Calculations with PBEsol in VASP were used to find the biaxial strain in the (111) plane at which Mn3SnC (Pm-3m) has a volume per atom of 11.65 Å³, within 0.03 Å³. The answer has to be looked for among -2.4, -1.2, 0, +1.2 and +2.4 %, since runs are possible at these settings only.

The first run, at 0 %, gave 11.34 Å³.
The run so far gave a value that is too low, and stretching a crystal usually gives it more volume. This points towards +2.4 %, which was run next and gave 11.66 Å³.
The search was finished after two runs: at +2.4 %, 11.66 Å³ was obtained, which meets the target of 11.65 Å³.